Screening of crystals that contain tin for a specified transverse speed of sound

We sought to identify which of 14 crystals that contain tin has a transverse speed of sound of 3.537 km/s, to within 0.080 km/s, by calculating the transverse speed of sound of one candidate at a time with PET-OMat-S in UPET 0.3.1.

The mean nearest-neighbour distance of each candidate, as obtained in earlier calculations, appears in the table below.

| candidate | mean nearest-neighbour distance (Å) |
|---|---|
| Ni3CuSn2Bi (Cm) | 2.5731 |
| HfNi2SnO6 (R3) | 2.0503 |
| HfPt2SnS8 (C2/m) | 2.4437 |
| ZnCuAgSnSe4 (P1) | 2.4954 |
| MnFeCoSn (F-43m) | 2.5819 |
| CdSnS2 (Pmmm) | 2.7891 |
| InCu2Sn (P-6m2) | 2.6229 |
| Si7Ge3SnC (Cm) | 2.2601 |
| CdAg2SnTe3S (Cm) | 2.6441 |
| Mg4SnSe3S2 (R-3m) | 2.7281 |
| Si3GeSn2 (Cm) | 2.4787 |
| Si2SnC (Fmm2) | 1.9982 |
| CuAuSn2 (P3m1) | 2.6898 |
| Ge2SnPbAs2P2 (Cm) | 2.5753 |

In previous work on crystals that contain tin, crystals with a larger mean nearest-neighbour distance were found for the most part to have a lower transverse speed of sound. This observation informed the order in which candidates were examined.

The initial candidate was Mg4SnSe3S2, whose transverse speed of sound came out at 2.967 km/s. The result lies below the target. The next candidate, Ni3CuSn2Bi, has a smaller mean nearest-neighbour distance (2.5731 Å) and gave 1.808 km/s. Contrary to the rule of thumb, the value for Ni3CuSn2Bi lies further from the target, so the mean nearest-neighbour distance is not all that matters. The search was continued. Since the value was too low, Si2SnC was calculated next, its mean nearest-neighbour distance of 1.9982 Å being smaller. The result was 3.552 km/s. As the value lies within the tolerance, this is the crystal sought, found after three runs.